The task is to find, among 10 crystals that contain silver, one with a Young's modulus of 291 GPa ± 4 GPa. The candidates are calculated one after another with r2SCAN in the unnamed code.

Earlier calculations have already determined the volume per atom of each candidate. These values are listed here.

```
candidate      structure  volume per atom (Å³)
Ag3Br2Cl           P-3m1                  23.2
TiGa2Ag            I-4m2                  16.3
TiAl2Ag            I-4m2                  16.2
CdAg2SnTe3S           Cc                  31.3
InAgTeSe              P1                  25.0
TiAgIr2           P4/mmm                  14.9
AlGaAg2Se4           I-4                  24.7
Ga2CuAgTe2Se2         C2                  26.1
Cu2AgRu             P3m1                  13.6
CaAg           CsCl type                  25.0
```

For crystals that contain silver, earlier results suggest that a larger volume per atom usually comes with a lower Young's modulus, so the choice follows that trend.

First, TiGa2Ag is calculated, with a Young's modulus of 118 GPa. The last value is too low. Choosing a smaller volume per atom leads to TiAgIr2, with a volume per atom of 14.9 Å³, which gives 293 GPa. The search ends here after two runs: this crystal meets the target.